**Search over pressure for a target mean nearest-neighbour distance of TaNbC2 (P-6)**

I wanted to know at which pressure the mean nearest-neighbour distance of TaNbC2 (P-6) reaches 2.1424 Å, within 0.0009 Å. I answered this with calculations using AM05 in SIESTA 5.4.2. Only the settings 0, 2.5, 5, 7.5 and 10 GPa are open to calculation here.

I started at 0 GPa, which gives 2.1493 Å. So far the value is too high. Since pressure usually brings the atoms closer together, I moved to 5 GPa, which gives 2.1401 Å. With the target between the values at 0 GPa and 5 GPa, I chose 2.5 GPa for the next run. It gives 2.1448 Å. Between the adjacent settings 2.5 GPa and 5 GPa, the results bracket 2.1424 Å, but both miss it by more than the tolerance. The closest is 5 GPa, which gives 2.1401 Å. Interpolating linearly, I would expect 2.1424 Å at about 3.8 GPa.